Goal: a minimum optical phonon frequency of 103.08 cm⁻¹ (tolerance 4.00 cm⁻¹) among 12 crystals of space group Imma. Method: r2SCAN in the unnamed plane-wave code, one candidate per run.

The mean nearest-neighbour distance of each candidate is known from earlier calculations and is listed below.

<table>
<tr><th>candidate</th><th>mean nearest-neighbour distance (Å)</th></tr>
<tr><td>PtSnSe4</td><td>2.554</td></tr>
<tr><td>HfSnTe4</td><td>2.907</td></tr>
<tr><td>Ca2SnO4</td><td>2.128</td></tr>
<tr><td>GaInCdO4</td><td>2.055</td></tr>
<tr><td>MgGaInO4</td><td>2.021</td></tr>
<tr><td>Si2GeN4</td><td>1.823</td></tr>
<tr><td>HfSnS4</td><td>2.554</td></tr>
<tr><td>PtSnS4</td><td>2.426</td></tr>
<tr><td>HfSnSe4</td><td>2.689</td></tr>
<tr><td>YAlO3</td><td>1.956</td></tr>
<tr><td>Zn2SnO4</td><td>2.016</td></tr>
<tr><td>Cd2SnO4</td><td>2.113</td></tr>
</table>

Earlier results for crystals of space group Imma show that those with a larger mean nearest-neighbour distance mostly have a lower minimum optical phonon frequency. I use this to guide the choice.

I began with PtSnS4, whose minimum optical phonon frequency I calculated as 75.41 cm⁻¹. The result is below the target. Next came Cd2SnO4, with a smaller mean nearest-neighbour distance of 2.113 Å, which gave 61.04 cm⁻¹. Against the rule of thumb, Cd2SnO4 moved away from the target. Since the mean nearest-neighbour distance does not decide everything, I carried on. To bring the value up, I picked Si2GeN4, with a smaller mean nearest-neighbour distance (1.823 Å), and got 180.54 cm⁻¹. By a linear estimate from the last two results, the target corresponds to a mean nearest-neighbour distance near 2.011 Å. The closest candidate left is Zn2SnO4, at 2.016 Å. It gave 77.02 cm⁻¹. A straight line through the last two results puts the target at a mean nearest-neighbour distance of about 1.967 Å. Of the remaining candidates, YAlO3 comes nearest (1.956 Å), and it gave 103.24 cm⁻¹. This crystal is the one I was looking for.